Tuning of the electron affinity of ZnCdSe2 (R3m) by thickness of a film with (11-20) faces

For ZnCdSe2 (R3m), the thickness of a film with (11-20) faces giving an electron affinity of 4.14 eV within 0.03 eV is located with PBEsol calculations in the unnamed code. Only 4.1, 6.2, 8.3 and 10.3 Å are supported as settings for new runs.

The calculation at 6.2 Å yields 4.00 eV. Since the result is too low and one run does not show the direction, 10.3 Å is tried next. The result is 4.22 eV. A run at 8.3 Å, between 6.2 Å and 10.3 Å where the target lies, yields 4.14 eV. With this, 4.14 eV is matched within the tolerance after three runs, and the search is closed.

Listed below are all of the runs mentioned, in the order in which they were performed.

| thickness (Å) | electron affinity (eV) |
|---|---|
| 6.2 | 4.00 |
| 10.3 | 4.22 |
| 8.3 | 4.14 |